The goal is to find the share of In replaced by Al at which the lattice parameter c for In4SbAs2P (Pmm2) comes to 6.103 Å, within 0.020 Å. I ran MACE-MPA-0 calculations in MACE at several settings. Keep in mind that runs are only possible at 0, 25, 50, 75 and 100 %, so the answer has to be one of those settings.

The first run, at 50 %, gives 6.023 Å. That's too low, and from one run there's no telling which way to go, so the second run is at 100 %. It gives 5.793 Å. A straight line through the last two runs hits the target at about 33 %. The nearest setting available is 25 %, which gives 6.097 Å. That sits within the tolerance of the target, so no further runs are needed. Total: three runs.